Among 9 crystals that contain phosphorus I want to find one with a band gap of 1.516 eV, within 0.060 eV. The band gap is computed with HSE06 in the unnamed code for one candidate after another. The geometries used here come from an earlier relaxation with r2SCAN, which is a different method. What I have to start with is the mean atomic mass of each candidate, listed below.

```
candidate     structure  mean atomic mass (u)
NaPN2             I-42d                 20.49
Ga4SbAsP2          Amm2                 67.19
Ta2WMoP4           Pmm2                 95.70
AlIn5SbAs3P2         P1                 84.13
Ga2SbP             P3m1                 73.05
Be3P2              Ia-3                 17.80
In5AsP3N            R3m                 75.60
B3Sb2P           Cmc2_1                 51.15
Ba2Sr2P2O        I4/mmm                 75.41
```

Earlier results for crystals that contain phosphorus show that those with a higher mean atomic mass mostly have a smaller band gap. I use this to guide my choice.

Starting with NaPN2, I get 6.165 eV.

The result is too high. The next candidate should have a higher mean atomic mass, so I take AlIn5SbAs3P2, with 84.13 u, and obtain 0.832 eV.

A linear estimate from the last two runs gives a mean atomic mass of about 75.97 u. The closest candidate still available is In5AsP3N, at 75.60 u, and it comes out at 0.000 eV.

The result for In5AsP3N moved away from the target, against the rule of thumb, so the mean atomic mass is not all that matters. I carry on with the search. Since the value lies below the target, I choose a crystal with a lower mean atomic mass. This is B3Sb2P (51.15 u), which gives 1.530 eV.

This is close enough to the target of 1.516 eV, so I stop here with this crystal after four runs.